Finding the number of layers that gives GaSe (P-6m2) the wanted ionisation energy

We want the number of layers at which GaSe (P-6m2) has an ionisation energy of 5.59 eV, give or take 0.04 eV. I used r2SCAN+D3(BJ) in GPAW to find it. I took structures that had already been relaxed with PBE+D3(BJ). The settings available to me are 1, 2, 3 and 4 layers, and nothing in between.

I started at 2 layers. That gives 5.73 eV. That lies above the target. A second run at 4 layers was needed to find the direction. It gives 5.45 eV.

Since the target falls between 2 layers and 4 layers, I tried 3 layers. That gives 5.57 eV. This is close enough to 5.59 eV. The search ends after three runs.